We want a lattice parameter a of 5.09 Å for ScS (rock salt), within 0.01 Å. The setting to change is the pressure. All runs are MACE-MPA-0 calculations in MACE 0.3.16. The available settings are 0, 2, 4 and 8 GPa. Runs at any other setting are not possible.

The first setting is 0 GPa. It gives 5.20 Å. From physics we know that pressure usually shortens the lattice parameters. The current value is too high, so we move to 2 GPa. The result is 5.17 Å. The linear estimate from the last two runs is about 7.3 GPa. The closest setting we can use is 8 GPa. There the result is 5.09 Å. The result lies within the tolerance of the target value. We stop.